Here the question is at which biaxial strain in the (100) plane the density of GeBiSbTe4 (P2/m) comes to 6.854 g/cm³ (within 0.007 g/cm³). Calculations with PBE in VASP provide the answer. Runs are available at 0, +1, +2 and +3 % and at no other settings.

Beginning at 0 %, we find 6.907 g/cm³.

The value so far is too high. Since stretching a crystal usually lowers its density, the next run moved to +2 %, which gave 6.817 g/cm³.

The linear estimate based on the last two runs is about +1.2 %. Running at +1 %, the nearest setting on offer, gives 6.856 g/cm³.

This is close enough to 6.854 g/cm³ to satisfy the tolerance, and the search stops at this point.